At which biaxial strain in the (010) plane does the band gap of BN (Fmm2) reach 3.38 eV, within 0.01 eV? Calculations with LDA in CP2K answer this. Calculations are available only at the following settings: -1.5, -0.75, 0, +0.75 and +1.5 %.

We start at +0.75 % and obtain 3.30 eV. The result is too low, but one run says nothing about the direction. A second run at +1.5 % gives 3.25 eV. A linear estimate from the last two runs puts the target at about −0.45 %. The nearest setting we can use is −0.75 %, and it gives 3.38 eV. The search therefore ends after three runs, since the result is within the tolerance.